Worked example: which of the crystals of space group I-42d has the wanted band gap

We are given 10 crystals of space group I-42d. We look for one whose band gap equals 0.51 eV to within 0.05 eV. Each candidate is calculated separately with optB88-vdW in VASP 6.6.1. Before these calculations, all structures had been relaxed with r2SCAN. The table below gives the known mean atomic mass of every candidate.

| candidate | mean atomic mass (u) |
|---|---|
| CdGeAs2 | 84 |
| Si2BP | 24 |
| ZnGeP2 | 50 |
| ZnSnP2 | 62 |
| ZnSnSb2 | 107 |
| SiPbAs2 | 96 |
| BSi2Sb | 47 |
| BSi2As | 35 |
| ZnSiP2 | 39 |
| SiSnAs2 | 74 |

For crystals of space group I-42d, earlier results link the mean atomic mass to the band gap. A higher mean atomic mass mostly comes with a smaller band gap. The search follows this trend. The search begins with BSi2Sb, which gives 0.00 eV. We are below the target. We therefore move to a lower mean atomic mass. The candidate Si2BP has 24 u and gives 0.49 eV. This is within the tolerance. So this crystal is the one we were looking for.